Selection among crystals of space group R-3m of a crystal with a prescribed maximum zone-centre phonon frequency without LO shift

It is asked which of 14 crystals of space group R-3m has a maximum zone-centre phonon frequency without LO shift of 409.83 cm⁻¹, within 20.00 cm⁻¹. The maximum zone-centre phonon frequency without LO shift is calculated with MACE-MPA-0 in MACE for one candidate at a time.

For each candidate, the mean nearest-neighbour distance has already been calculated. The values are given below.

```
candidate   mean nearest-neighbour distance (Å)
HgSnS2                                     2.84
Li4GaIn2Bi                                 2.88
VPbO2                                      2.17
VCoN2                                      2.02
CsS2O6                                     1.85
Hf2FePt3                                   2.69
Li2NbFe3O8                                 2.03
Li4ZnP2                                    2.42
Zr2CO                                      2.31
Sc4AlN5                                    2.21
HfSi5N8                                    1.85
Lu4MgZnPd2                                 2.99
CdGeN2                                     1.89
CdSnTe2                                    3.11
```

For crystals of space group R-3m, a larger mean nearest-neighbour distance has mostly been found to go with a lower maximum zone-centre phonon frequency without LO shift in earlier results, and the choice of the next candidate is guided accordingly.

1. A value of 531.16 cm⁻¹ results for Zr2CO, the first candidate.
2. Since the value exceeds the target, a candidate with a larger mean nearest-neighbour distance is chosen, namely Li4ZnP2 (2.42 Å). The calculation yields 397.21 cm⁻¹.

With this, the crystal that was sought has been found.